Question: which of 11 crystals of space group I4_1/amd reaches a volume per atom of 16.89 Å³, within 0.70 Å³? Candidates are taken one by one and calculated with PBE in VASP 6.6.1.

We already have the mean atomic mass for all candidates, as listed here.

```
candidate	mean atomic mass (u)
Be2Si	15.4
Si2P	29.0
TaN	97.5
Pd	106.4
Zn2Sb	84.2
SiS4	31.3
Mg	24.3
In	114.8
HfSiO4	45.1
La2O	97.9
Li2F	11.0
```

Earlier results for crystals of space group I4_1/amd show that those with a higher mean atomic mass mostly have a larger volume per atom. This guides the choice of the next candidate. For SiS4, the first candidate, the result is 21.40 Å³. Too high, so a lower mean atomic mass is wanted next. Li2F, with 11.0 u, gives 9.60 Å³. From the last two results, a straight line meets the target at a mean atomic mass of roughly 23.5 u. Among those left, Mg is nearest with 24.3 u, and its result is 14.06 Å³. The linear estimate from the last two results is a mean atomic mass of about 32.7 u. The closest remaining candidate is Si2P (29.0 u). It gives 16.28 Å³. Since this lies within the tolerance, the search ends with this crystal.